For ZrHf3Se2S6 (Pm), the biaxial strain in the (001) plane was sought at which the effective electron mass equals 0.599 mₑ to within 0.008 mₑ, using VASP with PBE+D3(BJ). Only the settings 0, +1.5, +3 and +4.5 % can be used for the runs.

The first setting tested was +1.5 %, giving 0.523 mₑ. A value below the target was obtained, and one run alone gives no direction, so +4.5 % was tried next, with the result 0.622 mₑ. With the target between the values at +1.5 % and +4.5 %, an intermediate setting of +3 % was chosen. This yielded 0.583 mₑ. Between +3 % and +4.5 %, two adjacent settings, the target of 0.599 mₑ is crossed, but neither result is close enough to it. The nearest value is 0.583 mₑ, for +3 %. By linear interpolation, the target would be reached at about +3.6 %.